This search aimed to find, among 8 crystals of space group P6_3/mmc that contain oxygen, one whose minimum direct gap came within 0.04 eV of 4.78 eV. Each candidate was calculated in turn with PBE0 using VASP 6.6.1. These calculations were based on structures that had earlier been relaxed with PBE.

The following table lists the known mean atomic mass of each candidate.

<table>
<tr><th>candidate</th><th>mean atomic mass (u)</th></tr>
<tr><td>SrTiO3</td><td>36.7</td></tr>
<tr><td>CuScO2</td><td>35.1</td></tr>
<tr><td>GaInO3</td><td>46.5</td></tr>
<tr><td>GaCuO2</td><td>41.3</td></tr>
<tr><td>AlCuO2</td><td>30.6</td></tr>
<tr><td>InCuO2</td><td>52.6</td></tr>
<tr><td>YAlO3</td><td>32.8</td></tr>
<tr><td>ScInO3</td><td>41.6</td></tr>
</table>

Earlier results for crystals of space group P6_3/mmc that contain oxygen showed that those with a higher mean atomic mass mostly had a smaller minimum direct gap, and this guided the choice of candidates.

1. For the first candidate, GaCuO2, the calculation gave a minimum direct gap of 4.27 eV.
2. This was too low, so a crystal with a lower mean atomic mass was tried next: SrTiO3, with a mean atomic mass of 36.7 u. It gave 4.02 eV.
3. For SrTiO3 the result went the wrong way, which showed that the mean atomic mass alone did not determine the outcome. The search was nevertheless continued. To bring the value up, the search moved to a lower mean atomic mass: AlCuO2, with 30.6 u, gave 4.78 eV.

With this result the crystal being looked for had been found, after three runs.